### Finding a suitable ionisation energy among films that contain germanium

The aim is to find, among 10 films that contain germanium, a crystal whose ionisation energy is 4.873 eV to within 0.100 eV. Candidates were calculated one after another using revPBE in GPAW. All calculations start from structures relaxed with PBEsol. The table below gives, for each candidate, the band gap obtained in earlier calculations.

| candidate | crystal structure | film | band gap (eV) |
|---|---|---|---|
| Cd2Ge2BiAs3(110) | – | 8 Å, Bi at the surface | 0.372 |
| Ge3N4(0001) | P6_3/m | 7.7 Å | 0.902 |
| Si2GeN4(010) | P2_1/m | 5.9 Å | 1.730 |
| Ge3Sn3Te3SeS2(010) | Cm | 18.6 Å | 0.570 |
| Si3GeSn2(100) | Imm2 | 8.2 Å, H-capped | 0.951 |
| Al2SiGeO7(010) | Cm | 11.8 Å | 3.069 |
| CdGeAs2(110) | – | 8 Å, As at the surface | 0.612 |
| SiGeN2O(001) | P2_1 | 9.6 Å | 2.762 |
| Si2GeSn(11-20) | R3m | 4.1 Å, H-capped | 2.118 |
| TiGeO4(010) | Cmmm | 12.9 Å | 1.433 |

Among films that contain germanium, a larger band gap has in earlier results mostly gone together with a higher ionisation energy, and the search makes use of this.

A first calculation on TiGeO4(010) yields 7.618 eV. As the result exceeds the target, the search moves to a smaller band gap. The next candidate, Ge3Sn3Te3SeS2(010) (0.570 eV), yields 4.326 eV. Linear estimate from the last two points: target at a band gap of about 0.713 eV. Closest remaining candidate: CdGeAs2(110), at 0.612 eV. Result: 4.860 eV. This crystal meets the target within the tolerance and is the one sought.